## Determination of the biaxial strain in the (0001) plane at which TiCu (WC type) attains a specified density of states near the Fermi level

This record addresses the following question: at which biaxial strain in the (0001) plane does the density of states near the Fermi level of TiCu (WC type) reach 0.951 states/eV per atom, within 0.009 states/eV per atom? The answer is determined by calculations with PBEsol in VASP 6.6.1. Calculations are available only at the following settings: -2.4, -1.6, -0.8 and 0 %.

The first run, at 0 %, gives 1.072 states/eV per atom.
A value that is too high at the outermost setting leaves only one direction open. This was the outcome of the first run, and the search continued with −0.8 %, which gave 1.022 states/eV per atom.
A straight line through the last two runs reaches the target at about −1.94 %. The nearest available setting is −1.6 %, which gives 0.976 states/eV per atom.
On a straight line through the last two results, the target lies at approximately −2.03 %. At −2.4 %, the closest available setting, the value is 0.931 states/eV per atom.
The search ends without a match. Settings −2.4 % and −1.6 % are neighbours, and their results bracket 0.951 states/eV per atom, yet both fall outside the tolerance. Linear interpolation places the target at roughly −2.04 %. The nearest result is that of −2.4 %, namely 0.931 states/eV per atom.